At which pressure does the volume per atom of TiGeO4 (Cmmm) come to 9.740 Å³, within 0.010 Å³? This is answered with calculations using rigid-ion Morse in LAMMPS 22 Jul 2025. The choice is limited to 0, 2.5, 5 and 7.5 GPa, because runs were possible only at these settings.

Starting at 0 GPa gives a value of 9.924 Å³. Up to this point the value was too high. It is known that pressure lowers the volume per atom, so the search moved to 2.5 GPa and obtained 9.828 Å³.

A linear estimate from the last two runs puts the target at about 4.8 GPa, so the next run is at 5 GPa, the nearest setting available. It gives 9.737 Å³. This meets the target within the tolerance, which ended the search.